The goal is a minimum direct gap of 5.862 eV for AlN (wurtzite), within 0.030 eV. We vary the pressure and calculate each setting with G0W0@PBEsol in VASP. We relax the crystal structures with PBE before these calculations. We can run the calculations only at 0, 3, 6, 9 and 12 GPa.

We start at 0 GPa and get 5.587 eV.

We begin at the edge of the range and get a value that is too low. This leaves one direction open, so we continue with 6 GPa and obtain 5.880 eV. This lies within the tolerance, so the search stops here after two runs.